Strain along [0001] under uniaxial stress needed for a given Fermi velocity in Co2Ir (CdI2 type)

This search looks for the strain along [0001] under uniaxial stress at which the Fermi velocity of Co2Ir (CdI2 type) comes to 3.203 ×10⁵ m/s, to within 0.009 ×10⁵ m/s. PBEsol calculations, run in VASP. The available settings are -2.4, -1.2, 0, +1.2 and +2.4 %, and no others can be run.

First run at 0 % gives 3.160 ×10⁵ m/s.

Too low, and the direction is not yet known. Second run at +1.2 %: 3.120 ×10⁵ m/s.

A straight line through the last two runs reaches the target near −1.3 %. Nearest available setting −1.2 % gives 3.209 ×10⁵ m/s.

This is within tolerance of the target, so the search ends.